Among 12 crystals that contain phosphorus, a crystal is sought whose effective electron mass is 0.188 mₑ ± 0.010 mₑ. Candidates are calculated one by one with r2SCAN in the unnamed plane-wave code. The atomic positions and cell shapes come from an earlier relaxation with PBEsol. The table lists the band gap of each candidate as obtained in earlier calculations.

| candidate | structure | band gap (eV) |
|---|---|---|
| B3P2N | Cmc2_1 | 1.9 |
| Cu4PbP10 | R3m | 0.5 |
| B6PN5 | P31m | 4.0 |
| GaIn6P7 | R3m | 0.9 |
| In5As3P2 | R3m | 0.4 |
| AlGaIn2As3P | Cm | 1.0 |
| Al4Ga4As5P3 | Pm | 1.5 |
| Al2AsP | R3m | 1.7 |
| B2PN | Cm | 2.2 |
| GaAlP2 | Pmc2_1 | 1.7 |
| Al5In2Sb4AsP2 | Cm | 0.9 |
| Al2In4As3P3 | Cm | 1.3 |

Rule from earlier results, limited to crystals that contain phosphorus: a larger band gap mostly goes with a larger effective electron mass. This rule guides the choice.

Starting with In5As3P2, the calculated effective electron mass is 0.034 mₑ. The result falls short of the target. The next candidate has a larger band gap: Al4Ga4As5P3 (1.5 eV), giving 0.194 mₑ. With this result the crystal matches the target of 0.188 mₑ within the tolerance, and the search stops.